### A target formation energy among crystals that contain iridium

The aim is to find, among 11 crystals that contain iridium, a crystal whose formation energy is -0.52 eV/atom within 0.06 eV/atom. Each candidate is calculated in turn with PBE+U in VASP. The known mean atomic masses of the candidates are listed below.

| candidate | mean atomic mass (u) |
|---|---|
| NiIrO4 (Cmmm) | 52 |
| Sr4MnIrO8 (P4/mmm) | 52 |
| Gd2Ir3Si5 (Ibam) | 103 |
| Eu2Ga9Ir3 (Cmcm) | 108 |
| Gd2Ir3Pb5 (Cmc2_1) | 193 |
| Na3Ni2IrO6 (C2/m) | 40 |
| Eu3Ir4Sn4 (I-43m) | 155 |
| Eu4TlIr (F-43m) | 167 |
| Cr4Ir2O9F2 (C2/m) | 46 |
| GdAl8Cd2Ir2 (Cmcm) | 76 |
| Gd2Ir2S2O5 (I4/mmm) | 77 |

Earlier results for crystals that contain iridium show that those with a higher mean atomic mass mostly have a higher formation energy, and this guides the choice.

1. First up is Gd2Ir2S2O5, with a result of -1.84 eV/atom.
2. Since the value is too low, Eu4TlIr follows, with its higher mean atomic mass of 167 u. The result is -0.31 eV/atom.
3. Linear estimate from the last two results: a mean atomic mass of about 155 u. The closest remaining candidate is Eu3Ir4Sn4, at 155 u, giving -0.51 eV/atom.

This crystal meets the target within the tolerance, which ends the search.